For HfTiO (P2/m), a volume per atom of 13.50 Å³ is wanted, with a tolerance of 0.09 Å³. The share of Ti replaced by Zr is changed from run to run, and the volume per atom is calculated each time with PBEsol in VASP. For this question, the settings at which runs can be carried out are 0, 25, 50, 75 and 100 %, and no others.

A value of 15.32 Å³ is found in the first run, which is made at 100 %.

The first run was made at an end of the range, and the value obtained was too high. Only the settings on one side therefore remain, so 75 % is tried next. It gives 14.87 Å³.

The direction of the last step was correct, but a larger change is needed. The calculation is therefore repeated at 50 %, and 14.47 Å³ is found.

The target has not yet been reached, although the last step went the right way. A run further on, at 25 %, gives 13.96 Å³.

If a straight line is drawn through the last two results, the target is reached at about 2 %. The run is made at the nearest available setting, 0 %, and gives 13.47 Å³.

The difference from the target, 13.50 Å³, is now within the tolerance, so the search can be ended.